### Looking through indium-doped crystals that contain platinum for the right change in volume per atom

Here the task was to find, among 13 indium-doped crystals that contain platinum, a crystal with a change in volume per atom of 1.747 % (tolerance 0.100 %). We worked through them one by one with PBE calculations in VASP 6.6.1. Earlier calculations had already given us the distance to the site's neighbours of all the candidates. They are listed here.

| candidate | crystal structure | defect | mean distance to neighbours (Å) |
|---|---|---|---|
| MnPt3 | Cu3Au type | In-doped, cell of 32 atoms | 2.83 |
| PtSb2 | Pa-3 | In-doped, cell of 24 atoms | 2.79 |
| LiPt2Sn | P6_3/mmc | In-doped, cell of 32 atoms | 3.13 |
| PdPt3Si2 | C222 | In-doped, cell of 24 atoms | 2.79 |
| GaPt6Sn | P4/mmm | In-doped, cell of 32 atoms | 2.86 |
| HfPtSi | Pnma | In-doped, cell of 24 atoms | 2.80 |
| PdPtS2 | Pmm2 | In-doped, cell of 24 atoms | 2.62 |
| CaPtB2O6 | R-3 | In-doped, cell of 40 atoms | 2.17 |
| Co2PdPtSi2 | P-4m2 | In-doped, cell of 24 atoms | 2.70 |
| LiMg2Pt | R-3m | In-doped, +2% biaxial strain in the (111) plane, cell of 32 atoms | 2.90 |
| Pt4SiGe | C2/m | In-doped, cell of 24 atoms | 2.69 |
| CaPt2 | cubic Laves | In-doped, cell of 24 atoms | 2.73 |
| Pt2Si | I4/mmm | In-doped, cell of 24 atoms | 2.67 |

Among indium-doped crystals that contain platinum, earlier results showed a larger distance to the site's neighbours mostly going with a smaller change in volume per atom, and that guided which candidate we picked.

We started with In-doped Pt4SiGe, which gave 3.215 %.

The value was too high. Next came In-doped GaPt6Sn, a crystal with a larger distance to the site's neighbours (2.86 Å), and it gave -0.155 %.

A straight line through the last two results put the target at a distance to the site's neighbours of about 2.76 Å. Of the crystals left, In-doped CaPt2 came nearest, with 2.73 Å, and it gave 1.716 %.

So this was the crystal we had been looking for.